**BaTiO3 (cubic perovskite): search over strain along [111] under uniaxial stress for a target volume per atom**

Question for this entry: at which strain along [111] under uniaxial stress does the volume per atom of BaTiO3 (cubic perovskite) come to 12.533 Å³ (within 0.010 Å³)? I answer it with PBEsol runs in SIESTA 5.4.2. My runs have to be done at one of -1, 0, +1 and +2 %.

The first run, at 0 %, gives 12.601 Å³. The current value is too high, and stretching a crystal usually gives it more volume. That points me to -1 %, which came out at 12.528 Å³. Good enough: the result is within tolerance, and I made two runs in total.